**Tuning the density of Zn4TeSeS2 (Pmm2) by varying the biaxial strain in the (010) plane**

At which biaxial strain in the (010) plane does the density of Zn4TeSeS2 (Pmm2) reach 5.180 g/cm³, within 0.010 g/cm³? Answered by PBEsol calculations in Quantum ESPRESSO. The settings are limited to -3, -2, -1 and 0 %.

At -2 % the result is 5.150 g/cm³.

Stretching a crystal usually lowers its density. With the value too low, this points to -3 %, which gives 5.211 g/cm³. Between -3 % and -2 % the result crosses the target of 5.180 g/cm³, but both miss the tolerance, and there is no setting between them. Best result: 5.150 g/cm³, for -2 %. A straight line between the two reaches the target near -2.5 %.